In this protocol the biaxial strain in the (001) plane is varied until the density of AlRu (CsCl type), calculated with CHGNet 0.3.0 in the chgnet package, matches 7.710 g/cm³ within 0.020 g/cm³. Only the settings -3, -1.5, 0, +1.5 and +3 % are admissible in the runs, which means that the search proceeds over these values alone.

At +1.5 %, the starting point of the search, the result is 7.794 g/cm³. As the current result is too high and stretching a crystal usually lowers its density, the search continues on the side this indicates, with +3 %. That run gives 7.701 g/cm³. The target of 7.710 g/cm³ is thus met within the tolerance, which concludes the search. From interpolation between the runs, a value of exactly 7.710 g/cm³ corresponds to a setting of about +2.85 %.